## A crystal of the required formation energy among crystals of space group C2/m

The target was a formation energy of -0.692 eV/atom, with a tolerance of 0.030 eV/atom, and the candidates were 10 crystals of space group C2/m. Each run used r2SCAN in GPAW 26.7.0 and covered a single candidate. The table below lists the mean nearest-neighbour distance of each candidate, taken from earlier calculations.

| candidate | mean nearest-neighbour distance (Å) |
|---|---|
| WMo5 | 2.7314 |
| Hf2TaNbC4 | 2.2575 |
| NiCu5 | 2.5108 |
| HfSi3S8 | 2.2922 |
| Al4CuRu | 2.5873 |
| KSb2 | 3.1056 |
| Nb2Mo3 | 2.7173 |
| Ge6Te2Se3S | 2.7626 |
| Ge3SnSe4 | 2.7493 |
| Ta6WC7 | 2.2103 |

Among crystals of space group C2/m, earlier results showed that the formation energy was mostly higher where the mean nearest-neighbour distance was larger. The search followed this trend.

We began with Ge6Te2Se3S and obtained -0.074 eV/atom.

Since the last result was too high, a candidate with a smaller mean nearest-neighbour distance was taken. For Hf2TaNbC4 (2.2575 Å), -0.960 eV/atom was obtained.

Treating the last two results as lying on a straight line suggested a mean nearest-neighbour distance of about 2.4103 Å, so NiCu5, with 2.5108 Å, was calculated next, yielding 0.020 eV/atom.

From the last two results, a linear estimate gave a mean nearest-neighbour distance of about 2.3268 Å. Of those not yet calculated, HfSi3S8 was nearest at 2.2922 Å. It gave -0.674 eV/atom.

The value was close enough to -0.692 eV/atom, and the search stopped with this crystal.